### Share of Ag replaced by Cd needed for a chosen formation energy in ScAgSn (P-62m)

At which share of Ag replaced by Cd does the formation energy of ScAgSn (P-62m) reach -0.384 eV/atom, within 0.005 eV/atom? We answer this with SevenNet-0 calculations in SevenNet 0.13.0. The search is limited to 0, 33.3, 66.7 and 100 %. Runs at other settings are not possible.

Starting at 0 % yields -0.485 eV/atom.
The first run used an end setting and gave a value that was too low. Only settings on one side remain. The next is 33.3 %, which gives -0.463 eV/atom.
That is closer, but not there yet. Going further, to 100 %, gives -0.386 eV/atom.
This lies within the tolerance of the target. The search took three runs.